Among 13 crystals of space group Cc, a crystal with a band gap of 1.140 eV, to within 0.200 eV, was sought. Candidates were calculated one after another with LDA, using VASP 6.6.1.

The following table records the mean nearest-neighbour distance of the candidates, taken from calculations made earlier.

```json
[
  {"candidate": "Li2SO3", "mean nearest-neighbour distance (Å)": 1.660},
  {"candidate": "MgZn2S3", "mean nearest-neighbour distance (Å)": 2.317},
  {"candidate": "Li2TeO3", "mean nearest-neighbour distance (Å)": 1.910},
  {"candidate": "Li2SiGeO5", "mean nearest-neighbour distance (Å)": 1.699},
  {"candidate": "Cs2MgSbI", "mean nearest-neighbour distance (Å)": 3.178},
  {"candidate": "ZrWO5", "mean nearest-neighbour distance (Å)": 1.859},
  {"candidate": "Ga2Te3", "mean nearest-neighbour distance (Å)": 2.582},
  {"candidate": "ZnCdSb3I", "mean nearest-neighbour distance (Å)": 2.670},
  {"candidate": "Ga2Se3", "mean nearest-neighbour distance (Å)": 2.368},
  {"candidate": "Pd4Ge2SnPb", "mean nearest-neighbour distance (Å)": 2.552},
  {"candidate": "GaIn2P3", "mean nearest-neighbour distance (Å)": 2.401},
  {"candidate": "Al2Te3", "mean nearest-neighbour distance (Å)": 2.585},
  {"candidate": "In2Te3", "mean nearest-neighbour distance (Å)": 2.755}
]
```

In earlier results for crystals of space group Cc, crystals whose mean nearest-neighbour distance was larger mostly had a smaller band gap. Candidates were chosen with this in mind.

The search began with ZnCdSb3I, which gave a band gap of 0.881 eV.

To raise the result, a candidate with a smaller mean nearest-neighbour distance was selected, namely Al2Te3 (2.585 Å). It gave 1.149 eV.

The crystal was therefore the one sought, and the search concluded.